Calculations with LDA in PySCF 2.15.1 are used to find out at which strain along [1-100] under uniaxial stress the minimum direct gap of W2TeSe3 (P3m1) equals 1.22 eV, within 0.01 eV. The atomic positions and cell shapes come from an earlier relaxation with rev-vdW-DF2. Only the following settings are available for runs: -1.2, 0, +1.2 and +2.4 %.

At 0 %, the starting point, the result is 1.15 eV.

The first value lies below the target. To learn which way to move, we add a run at +2.4 %, giving 1.02 eV.

Drawing a straight line through the last two results, we expect the target near −1.3 %. We run at −1.2 %, the closest setting available, and obtain 1.22 eV.

The value falls within the tolerance, so no further runs are needed. In all, the search took three runs.